Finding the biaxial strain in the (100) plane that gives TaAl3 (I4/mmm) a target density

At which biaxial strain in the (100) plane does the density of TaAl3 (I4/mmm) come to 6.935 g/cm³, within 0.007 g/cm³? This is determined here with PBEsol calculations carried out in CP2K 2026.2. Runs can be carried out only at -1.5, -1, -0.5 and 0 %, so the answer has to be found among these settings.

The search begins at 0 %, where the result is 6.889 g/cm³.

Stretching a crystal usually lowers its density, as is known from physics. With the current value too low, this fixes the side on which the next setting lies, and −1 % was therefore run. Its result was 6.986 g/cm³.

A linear estimate from the last two points puts the target at roughly −0.47 %. The next run is therefore made at −0.5 %, the nearest available setting, and gives 6.937 g/cm³.

This result lies close enough to the target, so no further runs are needed.